The task: find the pressure that gives H13C14S2N2 (P-1) a band gap of 0.75 eV, within 0.01 eV. We calculate with r2SCAN+rVV10 in VASP. The geometries are those relaxed with r2SCAN+D3(BJ), not with the method used for the values. Our data set gives results at 0, 1.5, 3 and 4.5 GPa only.

Run one uses 0 GPa and yields 0.90 eV. The first run used a setting at one end of the range and gave a value that is too high. Only settings on one side remain. The next run therefore uses 1.5 GPa, which gives 0.81 eV. Fit a straight line to the last two points. It predicts the target at about 2.5 GPa. At 3 GPa, the nearest setting, we obtain 0.75 eV. This meets the target of 0.75 eV. The search ends.